### Search for the pressure that gives ZrAl2PbO6 (I-42m) a target lattice parameter a

At which pressure does ZrAl2PbO6 (I-42m) have a lattice parameter a of 5.069 Å? A deviation of up to 0.009 Å is accepted. The search uses CHGNet 0.3.0+D3(BJ) calculations run in the chgnet package. No runs can be made at settings other than 0, 5, 10, 15 and 20 GPa.

At 0 GPa, the first run gives 5.244 Å. The last result was too high. It follows from physics that pressure usually shortens the lattice parameters. The search accordingly proceeds to 10 GPa. The run gives 5.149 Å. A linear estimate from the last two runs gives about 18.4 GPa. The closest setting available is 20 GPa. The run there gives 5.068 Å. The target of 5.069 Å is met within the tolerance. The search stops here.